## Finding the biaxial strain in its plane that gives MoSeS (single layer) the wanted mean nearest-neighbour distance

At which biaxial strain in its plane does the mean nearest-neighbour distance of MoSeS (single layer) reach 2.4630 Å, within 0.0008 Å? Calculations with PBE in VASP 6.6.1 are used to find out. Results can be obtained at 0, +0.5, +1 and +2 %, but not at intermediate settings.

The search begins at 0 %, which gives 2.4588 Å. So far the result is too low. It is known that stretching a crystal usually moves its atoms apart. The search therefore moves to +1 %, which gives 2.4662 Å. A straight line through the last two runs reaches the target at about +0.57 %. The nearest available setting is +0.5 %, which gives 2.4625 Å. This is within the tolerance, and the search ends.